Which of these 10 crystals that contain beryllium has an elastic constant C13 of 31 GPa, within 2 GPa? The elastic constant C13 is calculated with PET-OMat-S+D3(BJ) in UPET 0.3.1, one candidate at a time. The table below lists the formation energy of each candidate, taken from earlier calculations.

```
candidate,structure,formation energy (eV/atom)
Be2BiI,P3m1,0.281
BaBeTe2,P3m1,-0.550
Be2PI,P3m1,-0.250
Zn2BeS3,R3m,-0.919
BaBeS2,P3m1,-1.045
Zn2BeS3,P3m1,-0.921
ZnBe3Te2S2,R3m,-0.595
Be2SbI,P3m1,0.100
Be2AsI,P3m1,-0.150
ZnBeTeSe,P3m1,-0.503
```

The choice here is guided by earlier results for crystals that contain beryllium, where a higher formation energy has mostly come with a lower elastic constant C13.

First up is Be2PI, with a result of 8 GPa.

The value falls short, so the search turns to Zn2BeS3 (R3m), whose formation energy is lower at -0.919 eV/atom. Its result is 45 GPa.

From a straight line through the last two points, the target corresponds to a formation energy of roughly -0.666 eV/atom. Among the remaining crystals, ZnBe3Te2S2 with -0.595 eV/atom comes closest. It gives 34 GPa.

A straight line through the last two results puts the target at a formation energy of about -0.507 eV/atom. Of the candidates left, ZnBeTeSe comes nearest, at -0.503 eV/atom, and gives 30 GPa.

That is close enough to 31 GPa, which makes this the crystal the search was after.